Among 11 films with (010) faces, one was sought whose band gap came to 1.4 eV, to within 0.1 eV. The candidates were calculated one by one with PBE, using CP2K 2026.2. Values of the mean nearest-neighbour distance, known for each candidate from earlier work, are given in the table below.

| candidate | crystal structure | film | mean nearest-neighbour distance (Å) |
|---|---|---|---|
| Ga2Se3(010) | Cc | 6.0 Å | 2.3854 |
| PtIrSi2(010) | P2_1/m | 7.1 Å | 2.3632 |
| GeSnO4(010) | P2_1/c | 9.3 Å | 1.9196 |
| Sr2ZnWO6(010) | P2_1/c | 11.2 Å | 2.0071 |
| SnSiO4(010) | Cmmm | 9.7 Å | 1.8682 |
| ZrTiNb2N4(010) | C2/m | 6.3 Å | 2.0663 |
| WMo(010) | Cmmm | 6.7 Å | 2.6874 |
| TiGeO4(010) | Cmmm | 12.9 Å | 1.8859 |
| TiAl2(010) | Cmmm | 12.1 Å | 2.7287 |
| SiGeSn2(010) | – | 8 Å, Sn at the surface | 2.6030 |
| TiO2(010) | Pbcn | 5.6 Å | 1.8408 |

In choosing among the candidates, use was made of earlier results for films with (010) faces: those with a larger mean nearest-neighbour distance had mostly shown a smaller band gap.

The search began with WMo(010), which gave 0.0 eV. As the value was below the target, ZrTiNb2N4(010) was calculated next, having a smaller mean nearest-neighbour distance, 2.0663 Å. It gave 0.0 eV. This was too low, so a crystal with a smaller mean nearest-neighbour distance was taken next: TiO2(010), whose mean nearest-neighbour distance was 1.8408 Å. It gave 2.7 eV. A straight line through the two most recent results met the target at a mean nearest-neighbour distance of about 1.9494 Å. Since GeSnO4(010) came nearest with 1.9196 Å, it was taken next and gave 1.2 eV. A straight line through the last two results put the target at a mean nearest-neighbour distance of about 1.9091 Å. Of the candidates left, TiGeO4(010) came nearest, at 1.8859 Å, and it gave 1.3 eV. This result met the target of 1.4 eV within the tolerance, so the crystal sought had been identified after five runs.